# Finding the biaxial strain in the (001) plane that gives Li4ZrTiSi2O10 (P4mm) the strain normal to the plane we want

The question here is at which biaxial strain in the (001) plane the strain normal to the plane of Li4ZrTiSi2O10 (P4mm) reaches 1.63 %, within 0.30 %. We'll answer it with PET-OMat-S calculations in UPET. We can only run it at -2.4, -1.2, +1.2 and +2.4 %, so those are the settings to pick from.

At +1.2 %, the result is -1.68 %. So far the result is too low. The physics helps here: a crystal that is stretched in a plane usually gets thinner across it. Following that, we pick -2.4 %, which comes out at 3.32 %. From a straight line through the last two runs, the target should be around -1.2 %. We run at -1.2 %, the nearest available setting, and get 1.71 %. So we're within the tolerance, and that ends the search.